**Matching a wanted formation energy within crystals of space group F-43m: a computational search**

This search covers 10 crystals of space group F-43m and targets a formation energy of -0.603 eV/atom within 0.100 eV/atom. The formation energy is calculated for each candidate in turn, with r2SCAN in VASP 6.6.1.

For each candidate, the volume per atom is already known from earlier calculations:

```
candidate	volume per atom (Å³)
BaSrHfNbO6	13.81
Na2GaIn	22.02
Li2CdPb	20.59
Mg4ZrSnO8	11.34
LaTiAlPbO6	11.51
NaCaHfNbO6	12.90
BaSrZrNbO6	14.02
HfAl2Ru	15.58
Li2AuSb	17.60
BaSrTiNbO6	12.95
```

Earlier results for crystals of space group F-43m show that those with a larger volume per atom mostly have a higher formation energy, which guides our choice among them. LaTiAlPbO6 comes first, and its formation energy is -3.106 eV/atom. Since the value falls short, we try Li2AuSb, whose volume per atom is larger at 17.60 Å³. It gives -0.588 eV/atom. This is the crystal we were after, which completes the search.